Among 11 films with (110) faces, we looked for an electron affinity of 1.681 eV to within 0.100 eV, calculating one candidate at a time with PBE+D4 in CP2K. All calculations started from structures that had been relaxed with PBE.

Each candidate's band gap had been calculated earlier. These values are given below.

| candidate | crystal structure | film | band gap (eV) |
|---|---|---|---|
| InCuSe2(110) | I-42d | 6.2 Å | 0.862 |
| InN(110) | zinc blende | 7.1 Å | 0.614 |
| AlAs(110) | zinc blende | 16.2 Å | 1.038 |
| CuInS2(110) | I-42d | 3.9 Å | 1.350 |
| InAs(110) | zinc blende | 6.5 Å | 0.526 |
| ZnO(110) | zinc blende | 11.5 Å | 1.092 |
| BaO(110) | rock salt | 11.9 Å | 1.615 |
| NaC(110) | I4_1/acd | 12.0 Å | 3.322 |
| AlHO2(110) | Pnma | 4.1 Å | 3.964 |
| ZnHgO2(110) | Cmmm | 6.1 Å | 0.185 |
| AlN(110) | rock salt | 7.2 Å | 0.752 |

Earlier results had shown that, for films with (110) faces, the band gap and electron affinity mostly move in opposite directions, a larger band gap going with a smaller electron affinity. This informed the choice.

A first calculation for ZnHgO2(110) gave 5.346 eV. The value was above the target. We moved to a larger band gap and took NaC(110) (3.322 eV), which gave 1.650 eV. The result was within the tolerance, and the search ended with this crystal.